This section searches 12 crystals that contain gallium for a formation energy of -0.625 eV/atom within 0.070 eV/atom, calculating one candidate after another with PBEsol in SIESTA 5.4.2. Values of volume per atom for the candidates, from earlier calculations:

<table>
<tr><th>candidate</th><th>structure</th><th>volume per atom (Å³)</th></tr>
<tr><td>YGa3Ni</td><td>Cmmm</td><td>17.680</td></tr>
<tr><td>Cr6GaPb</td><td>Pm-3</td><td>13.075</td></tr>
<tr><td>NaGaSe2</td><td>I4/mcm</td><td>22.527</td></tr>
<tr><td>GaCuO2</td><td>R-3m</td><td>10.998</td></tr>
<tr><td>Na3GaF6</td><td>Fm-3m</td><td>13.303</td></tr>
<tr><td>ScGa2Au</td><td>Heusler</td><td>17.101</td></tr>
<tr><td>GaIn3Sb3P</td><td>Amm2</td><td>31.145</td></tr>
<tr><td>Zr6Ga2Co</td><td>P-62m</td><td>19.194</td></tr>
<tr><td>YGa3</td><td>Cu3Au type</td><td>18.835</td></tr>
<tr><td>GaInO3</td><td>R3c</td><td>11.216</td></tr>
<tr><td>AlGa2SbP2</td><td>P3m1</td><td>23.209</td></tr>
<tr><td>GaInBiSb</td><td>R3m</td><td>33.761</td></tr>
</table>

Among crystals that contain gallium, a larger volume per atom has in earlier results mostly gone with a higher formation energy. The choice of candidates follows this rule.

Starting with GaInBiSb, the calculated formation energy is 0.005 eV/atom. Since the value lies above the target, GaIn3Sb3P is chosen for its smaller volume per atom of 31.145 Å³. It yields -0.105 eV/atom. A linear estimate gives about 18.778 Å³ for the volume per atom required. Among the candidates not yet calculated, YGa3 is closest at 18.835 Å³. Its result is -0.589 eV/atom. This crystal is the one sought, and the search ends after three runs.